The task is to find the biaxial strain in the (0001) plane at which Ga8As7P (P3m1) has a maximum zone-centre phonon frequency without LO shift of 358.7 cm⁻¹, to within 0.4 cm⁻¹, using calculations with PBEsol in the unnamed plane-wave code. Only -2.4, -1.6, -0.8 and 0 % are available as settings for the runs, and any answer must be chosen from among them.

We begin with a run at -0.8 %, which gives 361.7 cm⁻¹.
The value lies above the target. Since one run does not show the direction, we try -1.6 % next, which gives 364.7 cm⁻¹.
A linear estimate from the last two runs puts the target at roughly 0.00 %. The nearest setting available is 0 %, which gives 358.9 cm⁻¹.
This lies within the tolerance of the target, so the search ends here.